We look for the biaxial strain in the (0001) plane at which the minimum optical phonon frequency of Ti3CN2 (P-3m1) equals 102.8 cm⁻¹, allowing a tolerance of 0.4 cm⁻¹. The answer comes from calculations with CHGNet 0.3.0 in the chgnet package. For this question, results exist at 0, +0.5, +1 and +1.5 % only.

At 0 %, the starting point, the result is 119.3 cm⁻¹. The search began at one boundary of the settings, where the value proved too high. Moving to the only side left, it tries +1 % and finds 104.0 cm⁻¹. The direction was right but the step too short. A run further on, at +1.5 %, gives 101.9 cm⁻¹. Here the target falls in a gap. The results for the neighbouring settings +1 % and +1.5 % lie on either side of 102.8 cm⁻¹, and neither is within the tolerance. The nearest is +1.5 %, which gives 101.9 cm⁻¹. A linear estimate between the two places the target at roughly +1.29 %.